Goal: one of 8 sheets that contain titanium with an electron affinity of 5.615 eV, within 0.040 eV. Candidates are calculated singly with PBE in Quantum ESPRESSO.

The table gives the band gap of each candidate, taken from earlier calculations.

```
candidate,band gap (eV)
Zr2TiSe3S3,0.37
HfTiSe4,0.00
Zr2TiSe6,0.15
TiSn2S6,0.59
TiSnF8,4.01
ZrTiSn2S8,0.17
Hf2TiSe3S3,0.37
HfTiS4,0.49
```

I choose the next candidate using a trend seen earlier for sheets that contain titanium: where the band gap is larger, the electron affinity is mostly larger as well. For TiSnF8, the first candidate, the electron affinity comes out as 6.697 eV. That is too high, so I take a crystal with a smaller band gap next: TiSn2S6, whose band gap is 0.59 eV. It gives 5.864 eV. Too high, so I move to a smaller band gap and pick HfTiSe4 (0.00 eV). The result is 5.312 eV. Too low, so I move to a larger band gap and pick HfTiS4 (0.49 eV). The result is 5.639 eV. The result lies within the tolerance, so this crystal is the one sought.